Using Quantum ESPRESSO with PBE, we search for the share of As replaced by P at which the lattice parameter a of AlAsO4 (I-4) equals 5.17 Å within 0.01 Å. The set of available settings is limited to 0, 25, 50, 75 and 100 %.

The first calculation is made at 50 % and gives 5.12 Å. Since the value is too low and one run cannot indicate the direction, we try 75 % next. This gives 5.09 Å. A straight line through the last two runs reaches the target at about 8 %. The nearest available setting is 0 %, which gives 5.17 Å. This result is close enough to the target, so no further runs are needed.